Among 12 crystals of the Cu3Au type that contain ruthenium, the task is to find one with a Debye temperature of 483.60 K, within 4.00 K. The Debye temperature is calculated with PBEsol in VASP, one candidate at a time. For each candidate, the mean nearest-neighbour distance has been calculated before. These values are collected in the table below.

\begin{tabular}{lr}
\hline
candidate & mean nearest-neighbour distance (Å) \\
\hline
Pd3Ru & 2.7183 \\
VRu3 & 2.6572 \\
Ru3Mo & 2.6934 \\
Ir3Ru & 2.6977 \\
TaRu3 & 2.7258 \\
NiRu3 & 2.6174 \\
CuRu3 & 2.6415 \\
NbRu3 & 2.7224 \\
PtRu3 & 2.6858 \\
IrRu3 & 2.6745 \\
Ru3W & 2.6998 \\
AgRu3 & 2.7121 \\
\hline
\end{tabular}

For crystals of the Cu3Au type that contain ruthenium, earlier results indicate that the Debye temperature is mostly lower where the mean nearest-neighbour distance is larger. The choice of candidates follows this trend. A first calculation for NiRu3 gives a Debye temperature of 532.86 K. This is too high, so the next candidate has a larger mean nearest-neighbour distance: VRu3, whose mean nearest-neighbour distance is 2.6572 Å. It gives 519.84 K. The result is above the target. We therefore move to a crystal with a larger mean nearest-neighbour distance, namely IrRu3 (2.6745 Å), which gives 548.57 K. With IrRu3, the value moved away from the target despite the rule of thumb, so the mean nearest-neighbour distance is not the whole story. The search carries on from here. Since the value is too high, the next choice is NbRu3, with a larger mean nearest-neighbour distance of 2.7224 Å. The result is 481.75 K. With this result, the search for a crystal near 483.60 K is complete.